**Finding the strain along [0001] under uniaxial stress that gives Zr3Ti4N7 (R3m) the density we want**

Which strain along [0001] under uniaxial stress gives Zr3Ti4N7 (R3m) a density of 6.195 g/cm³, to within 0.006 g/cm³? We find out by calculating with MACE-MPA-0 in MACE 0.3.16. The runs are limited to -1.5, 0, +1.5 and +3 %, and nothing in between.

The first run, at 0 %, gives 6.234 g/cm³. Right now we are too high. Here the physics helps: stretching a crystal usually lowers its density. That points us to +3 %, which gives 6.161 g/cm³.

The linear estimate from the last two runs puts the target at about +1.6 %. So we go to +1.5 %, the nearest setting we have, which gives 6.198 g/cm³. This one lands close enough to 6.195 g/cm³, inside the tolerance, and the search ends.